Here I determine the biaxial strain in the (0001) plane at which NaLiTaNbO6 (R3) reaches a minimum direct gap of 4.96 eV, within 0.01 eV, by calculation with HSE06@PBE in GPAW. Before these calculations, I relaxed the crystal structures with PBE. I can only carry out calculations at 0, +1.2, +2.4 and +3.6 % and at no other setting.

Starting at 0 %, I get 5.13 eV. Starting from the extreme setting gave a value that is too high, so I move inward to +1.2 %. The result is 5.05 eV. I draw a straight line through the last two results. It meets the target near +2.5 %, so I run at +2.4 %, the closest setting, and get 4.97 eV. That is close enough to the target of 4.96 eV, and I stop.